# Tuning the density of SiO2 (P3_121) by biaxial strain in the (0001) plane

To find the biaxial strain in the (0001) plane at which SiO2 (P3_121) has a density of 2.469 g/cm³ within 0.010 g/cm³, runs at several settings are calculated with PBEsol in VASP 6.6.1. Calculations are available only at -2.4, -1.2, 0, +1.2 and +2.4 %.

At 0 %, the first calculation gives 2.578 g/cm³.

The value found up to this point is too high. Stretching a crystal usually lowers its density, so the search moves to +1.2 %, where the result is 2.521 g/cm³.

A straight line through the last two runs reaches the target at about +2.3 %. The nearest available setting is +2.4 %, which gives 2.466 g/cm³.

This meets the target of 2.469 g/cm³ within the tolerance, which ends the search.